Which of 16 crystals that contain zinc has a band gap of 1.65 eV, within 0.10 eV? We calculate the band gap of one candidate at a time with WC in GPAW. Before these calculations, r2SCAN relaxes the crystal structures. Below, each candidate appears with its known mean atomic mass.

```
candidate   structure  mean atomic mass (u)
Zn4Si3GeN8         P1                    33
ZnCdSe2          P3m1                    84
ZnPbO3            R-3                    64
Zn2HgO3          P3m1                    63
Sr2ZnN2        I4/mmm                    54
ZnGeO3            R3c                    37
ZnS            P6_3mc                    49
Zn3TlAs2P       P-6m2                    83
CaZn2Sb2        P-3m1                    83
MgZn2Te3         P3m1                    90
Mg3ZnS4          C2/m                    33
Mg3ZnO4        P4/mmm                    25
HfZn3          I4/mmm                    94
Zn6TeSe3S2       P3m1                    68
MgZnO2             Cm                    30
ZnPb2O3          C2/m                    88
```

Earlier data on crystals that contain zinc suggest that the mean atomic mass and the band gap move apart: a higher mean atomic mass mostly comes with a smaller band gap. The choice of candidates follows this.

We begin with MgZn2Te3, which gives 1.23 eV. To raise the value, we try Zn3TlAs2P, with a mean atomic mass of 83 u, which is lower. It returns 0.00 eV. The value for Zn3TlAs2P moves the wrong way. Other factors besides the mean atomic mass are at work, so we keep searching. Since the value lies below the target, we choose ZnGeO3 for its lower mean atomic mass, 37 u. Its result is 1.70 eV. This crystal fits the target, and the search finishes after three runs.